A crystal of the required band gap among crystals of space group R-3

The exercise asked which of 14 crystals of space group R-3 had a band gap of 4.16 eV, within 0.10 eV. The band gap was calculated with LDA in CP2K, one candidate at a time. Each candidate's volume per atom had been calculated earlier. The values were as follows.

```
candidate  volume per atom (Å³)
La2ZnNiO6                  11.1
KSbO3                      15.1
MgGeO3                      9.5
CaPbO3                     13.8
YI3                        39.1
MgSnB2O6                    9.4
ScAl3O6                     9.5
ZnCdC2O6                   10.0
CaCdC2O6                   11.5
CaSnO3                     13.0
NaSbO3                     12.8
MgGeSe3                    21.9
MgTiB2O6                    8.9
ZnGeO3                      9.6
```

Among crystals of space group R-3, earlier results showed that the band gap was mostly smaller where the volume per atom was larger. The search followed this trend.

The first candidate was ZnGeO3, whose band gap came out as 2.60 eV. Since the value was below the target, the search moved to a smaller volume per atom with MgSnB2O6, at 9.4 Å³, which gave 4.09 eV. This crystal met the target within the tolerance, and the search ended after two runs.